For AlGaO3 (Cm), we search for the biaxial strain in the (001) plane that gives a strain normal to the plane of -0.7 %, within 0.1 %. Each run uses PET-OMat-S in UPET. We pick the answer from -1.5, -0.75, +0.75 and +1.5 %, because those are the only settings we can run.

At +0.75 %, the first calculation yields -0.3 %. So far the result is too high. We know that a crystal that is stretched in a plane usually gets thinner across it, so the next run uses +1.5 % and gives -0.7 %. That is within the tolerance, so no further runs are needed.